## Selecting from crystals that contain caesium by band gap

Calculations with PBE0@PBE in GPAW 26.7.0 were run on 11 crystals that contain caesium, one at a time, to find one whose band gap reached 6.43 eV within 0.20 eV. Structures used here came from an earlier relaxation with PBEsol. Candidates, with their mean atomic mass already known:

```
candidate           mean atomic mass (u)
CsBiF4 (R-3m)                      69.65
Cs6ZnSnSe6 (Cm)                   103.96
Cs2BrClO6 (Cm)                     47.72
Cs2HgF4 (I4/mmm)                   77.49
CsRbSnCl6 (F-43m)                  61.09
Cs6ZnSnTe6 (Cm)                   124.80
CsCl (CsCl type)                   84.18
Cs6ZnSnS6 (Cm)                     83.85
Cs4H4SeS3O16 (P1)                  34.53
CsRbPt3S4 (Fmm2)                  103.54
CsRbMg2F6 (P4/mmm)                 38.10
```

Previous results for crystals that contain caesium had shown that the band gap was mostly smaller where the mean atomic mass was higher. This was used to pick candidates.

Started with CsRbSnCl6, which gave 4.67 eV. Result too low. Moved to a lower mean atomic mass with CsRbMg2F6 (38.10 u): 10.03 eV. From a straight line through the last two points, the target lay at a mean atomic mass of about 53.54 u. Cs2BrClO6, at 47.72 u, was the closest match left, and it gave 6.38 eV. Its result lay within the tolerance, so this was the crystal looked for. The search ended after three runs.